### Matching a wanted minimum optical phonon frequency within crystals of space group P3m1 that contain arsenic

We search 11 crystals of space group P3m1 that contain arsenic for a minimum optical phonon frequency of 31 cm⁻¹, within 1 cm⁻¹. Each candidate is calculated in turn with r2SCAN in the unnamed code. The known mean atomic mass of the candidates is as follows.

| candidate | mean atomic mass (u) |
|---|---|
| Ga4In2Sb3As3 | 91.55 |
| Ga6SbAs3P2 | 68.90 |
| AlGaIn4As6 | 83.79 |
| InSbAsN | 81.38 |
| AlGa2As2P | 57.87 |
| Al2Ga4Sb3As3 | 76.91 |
| Ga4SbAs2P | 72.68 |
| In4SbAs2P | 95.23 |
| AlIn5Sb3As3 | 99.26 |
| Al4SbAs2P | 51.31 |
| Ga6Sb2AsP3 | 69.14 |

Earlier results for crystals of space group P3m1 that contain arsenic show that those with a higher mean atomic mass mostly have a lower minimum optical phonon frequency. This guides the choice of candidate. First comes Ga4In2Sb3As3. Its result is 29 cm⁻¹. The value falls short of the target. A lower mean atomic mass is called for. AlGaIn4As6 has 83.79 u and gives 31 cm⁻¹. This is the crystal that was looked for. The search took two runs.